Among 10 crystals that contain selenium, we searched for one with a band gap of 1.655 eV to within 0.060 eV. Each candidate was calculated in turn with PBEsol as implemented in Elk 10.4.9. The crystal structures had been relaxed beforehand with a different method, HSE06. The mean atomic mass of each candidate is already known and is listed below.

| candidate | mean atomic mass (u) |
|---|---|
| LiAsSe2 (R3m) | 60.0 |
| AlGaAu2Se4 (I-4) | 100.8 |
| GeSe2 (I-42d) | 76.9 |
| CuBSe2 (I-42d) | 58.1 |
| Ga4Si2SeS (I-4) | 55.8 |
| ScCuSe2 (R-3m) | 66.6 |
| PbSe (rock salt) | 143.1 |
| NaAsSe2 (R3m) | 64.0 |
| CuBSeS (I2_12_12_1) | 46.3 |
| MgSe (zinc blende) | 51.6 |

The search is guided by a trend seen in earlier results for crystals that contain selenium. In these, a higher mean atomic mass is mostly accompanied by a smaller band gap.

1. The first candidate was MgSe, with a band gap of 2.501 eV.
2. To lower the result, the next candidate needed a higher mean atomic mass. GeSe2, with 76.9 u, gave 1.693 eV.

It is therefore the crystal that was looked for. The search required two runs.